Screening crystals of space group Pm by volume per atom

We search 11 crystals of space group Pm for a volume per atom of 22.30 Å³, within 0.50 Å³, using PBEsol calculations in VASP 6.6.1, one candidate after another. For every candidate, the mean atomic mass is already available:

<table>
<tr><th>candidate</th><th>mean atomic mass (u)</th></tr>
<tr><td>V3Ga3N8</td><td>33.9</td></tr>
<tr><td>Ti2W2Si3Ge</td><td>77.5</td></tr>
<tr><td>AlGa2As2P</td><td>57.9</td></tr>
<tr><td>MgZn7Cd2Te10</td><td>99.1</td></tr>
<tr><td>Pt2Te3Se</td><td>142.0</td></tr>
<tr><td>W2Mo2Si7Ge</td><td>69.1</td></tr>
<tr><td>Zr3HfSe8</td><td>90.3</td></tr>
<tr><td>HfSi2N4</td><td>41.5</td></tr>
<tr><td>AlGa2InSbAs3</td><td>78.5</td></tr>
<tr><td>NbIr2WO8</td><td>65.8</td></tr>
<tr><td>Zr2Ta2Si3Ge</td><td>87.7</td></tr>
</table>

Among crystals of space group Pm, earlier results show that a higher mean atomic mass mostly goes with a larger volume per atom. We use this to choose the next candidate.

1. As a first candidate, Ti2W2Si3Ge gives 14.84 Å³.
2. With the value below the target, MgZn7Cd2Te10 is chosen for its higher mean atomic mass of 99.1 u. It yields 29.68 Å³.
3. The last two results, joined by a straight line, point to a mean atomic mass of about 88.4 u. Of those left, Zr2Ta2Si3Ge with 87.7 u is nearest. It yields 16.78 Å³.
4. Drawing a straight line through the last two results gives a mean atomic mass of about 92.6 u. The closest remaining candidate is Zr3HfSe8, at 90.3 u, which gives 22.54 Å³.

Since the result lies within the tolerance, the search is over and this crystal is the one sought.